## Finding the thickness of a film with (001) faces that gives Ir (fcc) a chosen mean nearest-neighbour distance

The question here is at which thickness of a film with (001) faces the mean nearest-neighbour distance of Ir (fcc) reaches 2.5789 Å, within 0.0050 Å. We answer it with calculations using PBEsol in the unnamed plane-wave code. Results can be looked up for the settings 3.8, 7.7, 11.5 and 15.3 Å, but not for any intermediate setting.

The search begins with a run at 7.7 Å. The result is 2.6391 Å.

That is too high, and one run alone does not show which way to go, so a second run is made at 3.8 Å. It gives 2.5762 Å. This meets the target within the tolerance. In total the search took two runs.